Finding the biaxial strain in the (0001) plane that gives MoSeS (P-6m2) a target density

This page tracks a search for the biaxial strain in the (0001) plane that brings the density of MoSeS (P-6m2) to 6.30 g/cm³ within 0.01 g/cm³, with each run done in GPAW 26.7.0 at the PBE+D3(BJ) level. Runs are only possible at the following settings: -0.8, 0, +0.8 and +1.6 %.

Starting from 0 %, the result is 6.22 g/cm³. Our current value is too low. Physics points the way here: stretching a crystal usually lowers its density. Following that, we moved to -0.8 % and obtained 6.30 g/cm³. This lies within the tolerance of the target, so the search ends here, after two runs.